The question here is which of 8 crystals of space group P2_1/c that contain nitrogen has a minimum direct gap of 3.2 eV, within 0.1 eV. The minimum direct gap is calculated one candidate at a time with PBE in VASP 6.6.1.

Before the search starts, the mean atomic mass of each candidate is known. The values are given below.

```json
[
  {"candidate": "ZnGeN2", "mean atomic mass (u)": 41.5},
  {"candidate": "ZnSiN2", "mean atomic mass (u)": 30.4},
  {"candidate": "GeSnN2", "mean atomic mass (u)": 54.8},
  {"candidate": "CdGeN2", "mean atomic mass (u)": 53.3},
  {"candidate": "MgGeN2", "mean atomic mass (u)": 31.2},
  {"candidate": "NbNO", "mean atomic mass (u)": 41.0},
  {"candidate": "Mg3N2O8", "mean atomic mass (u)": 17.6},
  {"candidate": "TaNO", "mean atomic mass (u)": 70.3}
]
```

Among crystals of space group P2_1/c that contain nitrogen, the minimum direct gap has mostly been found to decrease as the mean atomic mass becomes higher in earlier results, so this helped decide which candidate to try next.

1. For the first candidate, Mg3N2O8, the calculated minimum direct gap is 5.1 eV.
2. This is too high, so the next candidate has a higher mean atomic mass: NbNO, with 41.0 u. It gives 1.8 eV.
3. A straight line through the two latest results points to a mean atomic mass near 31.1 u. The remaining candidate closest to this is MgGeN2 (31.2 u). The calculation yields 2.3 eV.
4. The value is too low. The next choice is therefore ZnSiN2, which has a lower mean atomic mass of 30.4 u, and its result is 3.2 eV.

This matches the target of 3.2 eV within the tolerance, so the search among the crystals ends here.